### Matching a desired electron affinity across single layers

We sought which of 10 single layers has an electron affinity of 4.14 eV, within 0.04 eV, calculating the electron affinity one candidate at a time with RPBE+D3 in VASP. The crystal structures used in these calculations had previously been relaxed at the PBE+D3(BJ) level.

Earlier calculations provide the band gap for every candidate, as summarized below.

```
candidate    band gap (eV)
LiBiCl4              3.038
BiSb3Te4Se2          0.747
MgCdBr2Cl2           3.757
As2Se3               0.821
Bi2Te3               1.129
SiGe2P3              1.786
ZnCdBr4              3.477
SnSeS                1.011
BaSnF4               4.090
ZnCdCl4              4.269
```

In earlier results for single layers, crystals with a larger band gap mostly had a smaller electron affinity, which guides the selection here.

We began with SiGe2P3, whose electron affinity comes out as 3.79 eV.

As the result is too low, Bi2Te3 was taken next because of its smaller band gap, 1.129 eV, and it gives 4.15 eV.

The search therefore ends with this crystal, which is the one that was sought.